The target is a minimum direct gap of 6.650 eV for C (diamond), to within 0.050 eV. Runs with SCC-DFTB in DFTB+ at different values of the shear strain between [110] and [001] are used to locate it. Only the settings 0, +1.8, +3.6 and +5.4 % were available for the runs.

The initial setting is 0 %, and it gives 6.935 eV. The starting setting was at one end of the range, and the value it produced is too high. This leaves only settings on one side to try. We therefore continue with +3.6 %, which yields 6.347 eV.

Based on a linear estimate through the last two runs, the target should lie at about +1.7 %. At +1.8 %, the nearest available setting, the result is 6.655 eV. The search is therefore complete after three runs.